Among 12 crystals that contain sodium, one with a band gap of 0.41 eV, within 0.10 eV, is sought. The band gap is calculated for one candidate at a time at the r2SCAN level with VASP. For each candidate, the mean nearest-neighbour distance obtained in earlier calculations is summarised in the table below.

```
candidate	structure	mean nearest-neighbour distance (Å)
Na2CrNiF7	Imma	1.99
NaScHfTiO6	F-43m	2.09
Na2AlGaTe4	Pc	2.74
Na2YSe2F	Cmmm	2.57
NaZnF3	Pnma	2.07
NaCu4S3	P4/mmm	2.42
Na6BiAs	P4/mmm	3.15
NaTl2RhF6	Fm-3m	2.22
Na4MnSN2	P4/mmm	2.27
Na3AlP2	Ibam	2.63
Na2SnBi5	I4/mmm	3.44
Na2MnF6	Fm-3m	2.00
```

Earlier results for crystals that contain sodium show that a larger mean nearest-neighbour distance mostly goes with a smaller band gap, and this trend is used to guide the choice of candidates. Calculation of the first candidate, Na2YSe2F, gives 1.67 eV. The result lies above the target, and the next candidate is therefore Na6BiAs, whose mean nearest-neighbour distance is larger at 3.15 Å. A value of 0.43 eV is obtained. With this value, the target of 0.41 eV is reached, and this crystal was taken as the answer after two runs.